For CaMg2As2 (P-3m1), runs with G0W0@PBE in VASP were used to locate the biaxial strain in the (0001) plane that gives a band gap of 1.85 eV ± 0.01 eV. The crystal structures were relaxed beforehand with PBEsol. Calculations are available only at the following settings: -0.75, 0, +0.75 and +1.5 %.

The first run, at 0 %, gives 2.01 eV. As the result exceeds the target and its dependence is not yet known, a further run is made at +0.75 %. It gives 1.93 eV. On a straight line through the last two results, the target lies at approximately +1.50 %. At +1.5 %, the closest available setting, the value is 1.85 eV. With this result the target of 1.85 eV is met within the tolerance, and the search ends.